At which share of S replaced by Te does the lattice parameter a of PbS (rock salt) come to 6.4985 Å, within 0.0200 Å? This is answered with calculations in VASP, using PBE. The available settings are limited to 0, 25, 50, 75 and 100 %.

The first run is at 100 %. It gives 6.5591 Å. With the starting setting at the edge of what is available and its result above the target, the search can only proceed in one direction. It moves to 75 %, where the calculation returns 6.4451 Å. No available setting meets the target. The results for 75 % and 100 % lie on either side of 6.4985 Å. Both miss the tolerance. The closest is 75 %, which gives 6.4451 Å. Straight-line interpolation puts the target at about 87 %.